Our aim is to tune the strain along [001] under uniaxial stress until the volume per atom of HfTiSi2Ge2 (C2) equals 15.932 Å³ within 0.010 Å³, with every step computed using SevenNet-0 in SevenNet 0.13.0. In answering it, we can draw only on calculations at -1.6, -0.8, 0, +0.8 and +1.6 %, the settings at which runs are possible.

Starting at 0 %, we obtain 16.036 Å³. The result up to this point is too high. It is known that stretching a crystal usually gives it more volume, so the setting has to be shifted accordingly, and with -0.8 % the calculation gives 15.986 Å³. From the last two points, a straight line hits the target at about -1.66 %. Running at -1.6 %, as close as the settings allow, yields 15.936 Å³. With this result inside the tolerance, the search stops, having taken three runs in total.